The search concerns Hf3AlN (Cmcm) and asks which share of Hf replaced by Zr brings its bulk modulus to 161 GPa, within 1 GPa. The answer is obtained from PBEsol calculations in the unnamed plane-wave code. Calculations are available only at 0, 33.3, 66.7, 83.3 and 100 %.

Initially, a run is made at 66.7 %. It returns 149 GPa. The value lies below the target, but with only one point the direction in which to proceed is undetermined. A run at 100 % gives 144 GPa. The change went in the wrong direction, so the search turns to the opposite side. At 33.3 % the value is 155 GPa. The target has not yet been reached, although the last step went the right way. The next calculation is carried out beyond the previous setting, at 0 %, giving 161 GPa. This is within the tolerance of the target, and the search ends here.